## Matching a target density within a set of crystals that contain phosphorus

Here we search among 12 crystals that contain phosphorus for a crystal with a density of 2.90 g/cm³, give or take 0.08 g/cm³. Each candidate is calculated separately with GFN1-xTB in tblite.

For each candidate the mean atomic mass is known in advance, as the following table shows.

| candidate | structure | mean atomic mass (u) |
|---|---|---|
| AlGa3As3P | Pm | 61 |
| AlGaIn4P6 | P3m1 | 62 |
| AlGa2InAsP3 | Imm2 | 56 |
| Al6GaInAs2P6 | Cm | 43 |
| In7AsP6 | Cm | 76 |
| Ga4InAs2P3 | P1 | 64 |
| Ga4AsP3 | Amm2 | 56 |
| B2PN | P-6m2 | 17 |
| Ga3InP4 | Amm2 | 56 |
| Al6SbP5 | P3m1 | 37 |
| Ga8As7P | Pm | 70 |
| Al3InP4 | Amm2 | 40 |

We can let earlier results guide the search. Among crystals that contain phosphorus, those with a higher mean atomic mass have mostly also shown a higher density. Our first choice is AlGaIn4P6. Its density turns out to be 4.15 g/cm³. This is too high, so we next try a crystal with a lower mean atomic mass: Al6SbP5, whose mean atomic mass is 37 u. It gives 2.76 g/cm³. From a linear estimate based on the last two results, the target lies at a mean atomic mass of about 40 u. Among those left, Al3InP4 is nearest (40 u) and gives 2.92 g/cm³. That is close enough to 2.90 g/cm³, which makes this crystal the one we wanted. We needed three runs to find it.